Task: among 9 crystals of space group P4/mmm, find one with a formation energy of -0.3392 eV/atom to within 0.0100 eV/atom. Candidates are calculated one after another with optB86b-vdW in VASP 6.6.1.

Earlier calculations give the mean nearest-neighbour distance for all candidates, collected in this table.

| candidate | mean nearest-neighbour distance (Å) |
|---|---|
| ZnNi | 2.5050 |
| Al7Si | 2.8107 |
| AlNi5As | 2.3844 |
| TaVC2 | 2.1621 |
| TiTaAl5W | 2.7659 |
| Ni5SiAs | 2.3864 |
| LiZnCu2 | 2.5933 |
| TaNbMo6 | 2.7535 |
| NbMo3 | 2.7544 |

Earlier results for crystals of space group P4/mmm show that those with a larger mean nearest-neighbour distance mostly have a higher formation energy, which helps pick the next candidate.

The first run is AlNi5As, giving -0.3753 eV/atom.

Below target. Next is ZnNi, with a larger mean nearest-neighbour distance (2.5050 Å). Result: -0.2644 eV/atom.

Linear estimate: a mean nearest-neighbour distance of about 2.4237 Å. The nearest remaining candidate is Ni5SiAs at 2.3864 Å, which gives -0.3458 eV/atom.

This one fits -0.3392 eV/atom within the tolerance, so the search ends here after three runs.